Finding the pressure at which RbOH (P2_1/m) reaches a target volume per atom

To find the pressure at which the volume per atom of RbOH (P2_1/m) is 12.3 Å³, within 0.2 Å³, I ran a series of calculations with PBEsol in the unnamed plane-wave code. The settings open to us are 0, 0.9, 2.1, 4.5, 9, 15 and 22.5 GPa, and no other values can be run.

I started at 15 GPa and got 11.9 Å³. The value so far was too low, and since pressure lowers the volume per atom, the next setting had to lie on the side that corrects this. I chose 2.1 GPa, which gave 15.1 Å³. With the target somewhere between the results at 2.1 GPa and 15 GPa, I chose 9 GPa, between the two, and obtained 12.9 Å³. The search ended without a match. The target of 12.3 Å³ lies between the results for the neighbouring settings 9 GPa and 15 GPa, but neither comes within the tolerance. 15 GPa is the closer one, giving 11.9 Å³. Interpolating linearly between the two, the target would be reached at about 12.60 GPa.